BN (P6_3/mmc) and the pressure needed for a target band gap

We look for the pressure that brings the band gap of BN (P6_3/mmc) to 4.17 eV, within 0.01 eV, using PBE+D3(BJ) calculations in the unnamed code. We can compute the crystal only at 0, 0.3, 0.7, 1.5, 3, 5 and 10 GPa.

A first calculation at 0 GPa yields 4.24 eV.
No setting lies past the first one, and that first run gives a value that is too high. The search therefore turns to the remaining side and tries 0.3 GPa, which produces 4.22 eV.
Drawing a straight line through the two latest points puts the target near 1.05 GPa. At 0.7 GPa, the nearest setting we can use, the value is 4.20 eV.
A linear estimate places the target around 1.30 GPa. We take the nearest setting, 1.5 GPa, and obtain 4.17 eV.
This one is within the tolerance, and the search finishes.

The table that follows brings the runs together in the order in which we performed them.

| pressure (GPa) | band gap (eV) |
|---|---|
| 0 | 4.24 |
| 0.3 | 4.22 |
| 0.7 | 4.20 |
| 1.5 | 4.17 |